Picking out one of the crystals of space group Cmmm that contain tungsten by its density of states near the Fermi level

The question is which of 10 crystals of space group Cmmm that contain tungsten has a density of states near the Fermi level of 0.65 states/eV per atom, within 0.01 states/eV per atom. The density of states near the Fermi level is calculated for one candidate at a time with PBEsol in Quantum ESPRESSO 7.5. The crystal structures were relaxed beforehand with PBE. The mean atomic mass is already known for every candidate and is listed below.

| candidate | mean atomic mass (u) |
|---|---|
| WMo | 140 |
| NbW | 138 |
| TaWO4 | 71 |
| HfWO4 | 71 |
| VWO4 | 50 |
| TiWO4 | 49 |
| TaW | 182 |
| Ta3W | 182 |
| TiWN | 82 |
| MgW | 104 |

Since earlier results for crystals of space group Cmmm that contain tungsten show that a higher mean atomic mass mostly comes with a higher density of states near the Fermi level, that relation is used to decide which candidate to try.

MgW was calculated first and gives a density of states near the Fermi level of 0.59 states/eV per atom. The result is too low, so a crystal whose mean atomic mass is higher comes next. That is NbW (138 u), which gives 0.66 states/eV per atom. That matches the target of 0.65 states/eV per atom, and the search ends after two runs.